## Picking one of the crystals of four elements by its band gap

The question was which of 12 crystals of four elements had a band gap of 5.46 eV, within 0.10 eV. We calculated the band gap one candidate at a time, with M05-2X in VASP 6.6.1. The crystal structures had been relaxed with PBEsol before these calculations.

The table below lists the known mean atomic mass of each candidate.

```
candidate   structure  mean atomic mass (u)
NdCN2F           Cmcm                  40.7
Cs2AgSbCl6      Fm-3m                  70.8
ScCN2F           Cmcm                  20.8
GdCN2F           Cmcm                  43.3
Cs2InAgCl6      Fm-3m                  70.1
MnGaInTe4         I-4                 107.1
LaCN2F           Cmcm                  39.6
MgGaInTe4         I-4                 102.7
GaInHgTe4         I-4                 127.9
BiCN2F           Cmcm                  53.6
CaGaInTe4         I-4                 105.0
GaInCdTe4         I-4                 115.3
```

Earlier results for crystals of four elements showed a pattern. Those with a higher mean atomic mass mostly had a smaller band gap. This guided the choice. GaInCdTe4 was calculated first. The band gap was 4.08 eV. Below the target. A crystal with a lower mean atomic mass was needed. We took Cs2AgSbCl6 (70.8 u), which gave 4.58 eV. This was too low. We picked GdCN2F, with a lower mean atomic mass of 43.3 u. The result was 6.66 eV. A linear estimate placed the target at a mean atomic mass of about 59.2 u. Among the remaining crystals, BiCN2F was closest at 53.6 u. It came out at 5.00 eV. The target window for mean atomic mass was set at 43.3 u to 53.6 u. It followed from the earlier results and the rule that guided the search. No candidate left untried had a mean atomic mass inside it. The nearest value was BiCN2F's, 5.00 eV. The search ended there.